## Locating the thickness of a hydrogen-capped film with (10-11) faces that yields a desired minimum direct gap for Si (P6_3/mmc)

We determine the thickness of a hydrogen-capped film with (10-11) faces at which Si (P6_3/mmc) attains a minimum direct gap of 2.05 eV to within 0.05 eV, using HSE06 in the unnamed code. Calculations are available only at 4.4, 7.3, 10.3 and 13.2 Å.

A first calculation at 10.3 Å returns 1.78 eV. This is too low, and one run does not show which direction raises it. A second run at 13.2 Å gives 1.61 eV.

The wrong direction was taken, so the next run lies on the other side, at 4.4 Å. It gives 2.70 eV. As the target falls between the values at 4.4 Å and 10.3 Å, we try 7.3 Å, which gives 2.05 eV. This lies within the tolerance, and the search ends after four runs.

For reference, each run is listed below in order of execution.

```
thickness (Å)	minimum direct gap (eV)
10.3	1.78
13.2	1.61
4.4	2.70
7.3	2.05
```